We ask which of 10 films that contain mercury has a band gap of 1.37 eV, within 0.07 eV. We compute the band gap for one candidate at a time with PBE in Quantum ESPRESSO 7.5.

Previous calculations provide the mean nearest-neighbour distance for all candidates. The table below collects them.

```
candidate,crystal structure,film,mean nearest-neighbour distance (Å)
HgPd2Pt(010),C2/m,7.3 Å,2.7250
ZnHgBiBr(11-20),P3m1,9.4 Å,2.6930
CdHgTeS(11-20),–,"8 Å, Te at the surface",2.5782
HgGeAsN(11-20),P3m1,7.7 Å,2.0630
Na6HgPb2O6(110),–,"7 Å, Pb at the surface",2.2064
Hg2PBr(11-20),R3m,8.7 Å,2.4779
Zn2CdHgS4(11-20),P3m1,6.0 Å,2.3728
ZnHg2Te3(010),Imm2,20.6 Å,2.7413
HgCdSe2(11-20),P3m1,4.4 Å,2.5959
Ag3Hg2Pb5(110),–,"13 Å, Hg at the surface",3.1508
```

Earlier results for films that contain mercury show that a larger mean nearest-neighbour distance mostly goes with a smaller band gap. This trend guides the choice of candidates.

The search begins with CdHgTeS(11-20). Its band gap is 0.71 eV. The value lies below the target, so we move to a smaller mean nearest-neighbour distance. Na6HgPb2O6(110) has 2.2064 Å and gives 1.38 eV. This lies within the tolerance, so this crystal is the one looked for.